Target: a lattice parameter b of 2.452 Å for MnNi (Amm2), within 0.004 Å. Setting varied: pressure. Method: PBEsol in VASP. The data set covers 0, 5, 10 and 15 GPa and no other settings.

At 0 GPa, the first run gives 2.507 Å. The value so far is too high. Since pressure usually shortens the lattice parameters, the next run uses 5 GPa. It gives 2.478 Å. A linear estimate from the last two runs gives about 9.5 GPa. We run at the nearest setting, 10 GPa, and get 2.454 Å. The result is within the tolerance, so no further run is needed.